### On the shear strain between [100] and [010] required for a given band gap of Zr3HfO8 (Pmm2)

Calculations with PBE, performed in GPAW 26.7.0, are used to determine the shear strain between [100] and [010] at which Zr3HfO8 (Pmm2) attains a band gap of 3.839 eV, to within 0.010 eV. The set of settings at which calculations were possible is limited to 0, +2.25, +4.5 and +6.75 %.

The starting point is 0 %, for which the calculation returns 4.129 eV. A value that is too high at an extreme setting leaves only one direction open. Accordingly, +4.5 % was examined next, and it gave 3.989 eV.

The last step moved the value in the right direction but not far enough, so the next calculation goes further, to +6.75 %. It gives 3.838 eV. The result is therefore within the tolerance, and the search concludes.